# Determination of the pressure at which TaMoC2 (R-3m) attains a specified lattice parameter a

Calculations with PBE, carried out in VASP, were used to determine the pressure at which the lattice parameter a of TaMoC2 (R-3m) equals 3.1195 Å within 0.0010 Å. The search is restricted to the computed settings, namely 0, 3, 6 and 9 GPa.

A first calculation at 3 GPa gives 3.1284 Å. As pressure usually shortens the lattice parameters, and the value obtained so far was too high, the search continued with 6 GPa. The result was 3.1193 Å.

This value lies within the tolerance of the target, and the search stops after two runs. Between the calculated points, the value of 3.1195 Å itself corresponds to approximately 5.93 GPa.